Goal: find the biaxial strain in the (110) plane that gives TaNbCu6Te8 (P-42m) an in-plane stress of -1.10 GPa, to within 0.10 GPa. Each run is a PET-MAD-S 1.6 calculation in UPET. The available settings are -1.6, -0.8, +0.8 and +1.6 %. No other settings can be run.

We start at -0.8 %. The result is -0.51 GPa. Because more stretching needs more tensile stress, a result that is too high calls for a move toward -1.6 %. That run gives -1.08 GPa. The value is close enough. The search ends after two runs.